## Strain along [001] under uniaxial stress as a route to a target mean nearest-neighbour distance in Sr2NbAlO6 (P4/mmm)

At which strain along [001] under uniaxial stress does the mean nearest-neighbour distance of Sr2NbAlO6 (P4/mmm) reach 2.0800 Å, within 0.0009 Å? Calculations with HSE06 in VASP 6.6.1 answer this. Only -2, -1, 0, +1 and +2 % are possible as settings for the runs.

The first setting is −1 %, and it gives 2.0733 Å.

The current result is too low, and stretching a crystal usually moves its atoms apart. The search therefore continues with +1 %, which gives 2.0824 Å.

The target is enclosed by the runs at −1 % and +1 %. The next run, at 0 %, lies between them and gives 2.0795 Å.

This is within the tolerance, and the search ends after three runs.

If one interpolates between the runs, exactly 2.0800 Å falls at about +0.17 %.

The following table gives each run in sequence, from first to last.

| strain (%) | mean nearest-neighbour distance (Å) |
|---|---|
| −1 | 2.0733 |
| 1 | 2.0824 |
| 0 | 2.0795 |